Finding the biaxial strain in the (001) plane that gives Ti4VCN4 (Immm) a chosen volume per atom

Our target is a volume per atom of 9.650 Å³ for Ti4VCN4 (Immm), with a tolerance of 0.020 Å³. The setting we vary is the biaxial strain in the (001) plane, and each run uses MACE-MPA-0 in MACE 0.3.16. The available settings are -1.6, -0.8, 0, +0.8 and +1.6 %. Calculations at any other setting cannot be requested.

A first run at 0 % yields 9.431 Å³. So far the result is too low, and stretching a crystal usually gives it more volume. The search therefore moves to +1.6 %, on the side that corrects this, and obtains 9.646 Å³. That is close enough to 9.650 Å³ to fall within the tolerance, and the search stops after two runs.